The biaxial strain in the (001) plane at which La3Y3TaNbO14 (P1) reaches the wanted effective hole mass

You wanted to know what biaxial strain in the (001) plane brings the effective hole mass of La3Y3TaNbO14 (P1) to 1.83 mₑ, give or take 0.01 mₑ. I ran PBEsol calculations in VASP 6.6.1 to find out. The calculations can only be run at -1.6, -0.8, 0, +0.8 and +1.6 %.

A first calculation at 0 % came out at 1.88 mₑ. Since the result is above the target and one run says nothing about the direction, I ran a second calculation at +0.8 %, which came to 1.95 mₑ. A linear estimate from the last two points puts the target at roughly -0.57 %, so the next run was at -0.8 %, the closest available setting, giving 1.83 mₑ. That falls within the tolerance, so no further runs were needed.